The aim is to identify, among 12 crystals of space group P3m1 that contain sulfur, a crystal with a band gap of 0.60 eV within 0.05 eV, calculating the band gap of one candidate after another with r2SCAN+D3(BJ) in VASP. The table below lists the volume per atom for each candidate, taken from earlier calculations.

```
candidate    volume per atom (Å³)
WMo3Se4S4                   19.14
TaWSe3S                     20.65
Sn3Se4S2                    25.15
TiSnS4                      21.26
ZrSnS4                      22.97
Ga6In2Se5S3                 24.49
Nb3MoSeS7                   19.36
Pt2SnSe3S3                  21.27
HfSnS4                      22.72
TiWSeS3                     19.09
GaIn2Se2S2                  25.53
TaMoSeS3                    19.28
```

Among crystals of space group P3m1 that contain sulfur, a larger volume per atom has generally gone together with a larger band gap in earlier results, which helps to decide which candidate to try.

The search opens with Ga6In2Se5S3, for which the result is 1.13 eV. The value is too high, which points to a smaller volume per atom. The next choice, HfSnS4 at 22.72 Å³, yields 1.51 eV. Contrary to the rule of thumb, HfSnS4 took the result further from the target, which shows that the volume per atom does not decide the matter alone. The search goes on. To bring the result down, a crystal with a smaller volume per atom is needed, and WMo3Se4S4, with a volume per atom of 19.14 Å³, gives 0.63 eV. The value is close enough to the target of 0.60 eV, so the search ends with this crystal.